This section searches 11 films with (100) faces for a band gap of 2.17 eV, with a tolerance of 0.09 eV. We compute the band gap of one candidate after another with r2SCAN in the unnamed code.

The starting point is the mean nearest-neighbour distance of each candidate, which earlier calculations supply as follows.

| candidate | crystal structure | film | mean nearest-neighbour distance (Å) |
|---|---|---|---|
| SrCu2Sb2(100) | P4/nmm | 9.0 Å | 2.72 |
| Hf2N2O(100) | C2/m | 17.8 Å | 2.10 |
| Zn4TeSe2S(100) | I-42m | 8.5 Å | 2.33 |
| ZnCd2Te3(100) | Imm2 | 6.7 Å | 2.68 |
| YScPb(100) | I4/mmm | 4.5 Å | 3.04 |
| Ga5Sb3As2(100) | Imm2 | 6.3 Å | 2.53 |
| TaPd8(100) | I4/mmm | 16.5 Å | 2.70 |
| Cd3Hg2SeS4(100) | I-4m2 | 8.3 Å | 2.50 |
| BaAl4(100) | I4/mmm | 6.8 Å | 2.86 |
| ZrAl3(100) | I4/mmm | 10.0 Å | 2.82 |
| SnSiO4(100) | P-42_1m | 9.1 Å | 1.75 |

The choice of the next candidate follows a trend seen in earlier results for films with (100) faces: a larger mean nearest-neighbour distance mostly comes with a smaller band gap. A first calculation, for Ga5Sb3As2(100), returns 0.39 eV. This result is too low, so we turn to a crystal with a smaller mean nearest-neighbour distance: Hf2N2O(100), whose mean nearest-neighbour distance is 2.10 Å. It gives 2.37 eV. Since the result exceeds the target, the next candidate has a larger mean nearest-neighbour distance. We take Zn4TeSe2S(100) (2.33 Å) and find 0.87 eV. After three runs, the search ends without a match. The results so far, together with the rule that guides the search, place the wanted crystal at a mean nearest-neighbour distance between 2.10 Å and 2.33 Å, but none of the untried candidates falls in that range. The closest result belongs to Hf2N2O(100), at 2.37 eV.